Searching crystals that contain magnesium for a wanted minimum direct gap

I want to find which of 11 crystals that contain magnesium has a minimum direct gap of 1.169 eV, within 0.100 eV. I calculate the minimum direct gap for one candidate at a time with PBE in GPAW. Earlier calculations give the following volumes per atom for the candidates:

| candidate | volume per atom (Å³) |
|---|---|
| Mg5ZnO6 (P2/m) | 9.705 |
| MgZn2Cd3O6 (Cm) | 14.354 |
| Ca2MgZn3O6 (R3) | 13.947 |
| MgZn3O4 (Pm-3m) | 10.009 |
| Mg2ZnN2 (I4/mmm) | 12.192 |
| Mg2AsBr (R3m) | 29.859 |
| KMgF3 (cubic perovskite) | 13.296 |
| Mg2TiSiO6 (R3) | 9.794 |
| Mg3NF3 (Pm-3m) | 10.922 |
| KMgAs (P4/nmm) | 27.381 |
| Mg2CdSe3 (P-3m1) | 21.781 |

Previous results for crystals that contain magnesium link a larger volume per atom with a smaller minimum direct gap in most cases, and I choose the next candidate with that in mind.

1. The first candidate is Mg3NF3, and its minimum direct gap comes out as 3.665 eV.
2. Above target. Next candidate: Mg2CdSe3, volume per atom 21.781 Å³, which is larger. It gives 1.517 eV.
3. That is too high, so next is a crystal with a larger volume per atom: KMgAs, at 27.381 Å³. It gives 1.179 eV.

Close enough to 1.169 eV. This is the one.